Finding a wanted density among crystals of space group Imm2 that contain platinum

The search covers 10 crystals of space group Imm2 that contain platinum for a density of 11.5 g/cm³, within 0.5 g/cm³. Each candidate is run separately with PBEsol in VASP 6.6.1. The table gives the known mean atomic mass for every candidate.

| candidate | mean atomic mass (u) |
|---|---|
| NiPdPtSi6 | 59 |
| AlCuPt | 95 |
| Pt3Ru | 172 |
| La2GaPt2As | 135 |
| CoCuPt | 106 |
| NiPtW | 146 |
| Al2CoPt2 | 101 |
| CoPtRuSi6 | 58 |
| PtIr3 | 193 |
| NiPtMo | 117 |

For crystals of space group Imm2 that contain platinum, earlier results suggest that the density is mostly higher where the mean atomic mass is higher, so the choice follows the mean atomic mass.

First up is PtIr3, at 22.3 g/cm³.

This is too high. The next candidate should have a lower mean atomic mass. Al2CoPt2, at 101 u, gives 12.3 g/cm³.

The linear estimate from the last two results is a mean atomic mass of about 94 u. The closest remaining candidate is AlCuPt, at 95 u: 11.8 g/cm³.

With this result the search has found its crystal, after three runs.